# Searching point defects in crystals that contain sulfur for a target change in volume per atom

Using PET-OMat-S+D3(BJ) in UPET 0.3.1, candidates from 11 point defects in crystals that contain sulfur are calculated one after the other until one has a change in volume per atom within 0.300 % of 1.974 %.

From earlier runs, the distance to the site's neighbours of each candidate is as follows.

```
candidate   crystal structure                      defect  mean distance to neighbours (Å)
PtSnS4                   P3m1                     6.25% N                            2.149
GaInSeS                 P-6m2  Cd-doped, cell of 32 atoms                            2.657
LiCSN                  P6_3mc                       25% O                            1.214
Na2SO4                   Fddd                       25% V                            1.733
Cd4Se3S                   R3m                    6.25% Au                            2.566
Zn3CdSe2S2               P3m1                       25% P                            2.425
LiCrS2                   C2/m  Pb-doped, cell of 32 atoms                            2.634
Hf4SeS7                  P3m1  Cl-doped, cell of 36 atoms                            2.674
ZnHgSeS                  Pmm2   I-doped, cell of 32 atoms                            2.898
MgZn2CdS4                P3m1                       25% P                            2.479
In4Se3S                  P3m1  Si-doped, cell of 32 atoms                            2.312
```

Guiding the choice: in earlier results for point defects in crystals that contain sulfur, those with a larger distance to the site's neighbours mostly had a larger change in volume per atom. Zn3CdSe2S2 with 25% P is calculated first and gives -1.715 %. Too low. Next is I-doped ZnHgSeS, which has a larger distance to the site's neighbours (2.898 Å), giving 2.035 %. This is the crystal we were looking for, so the search stops here.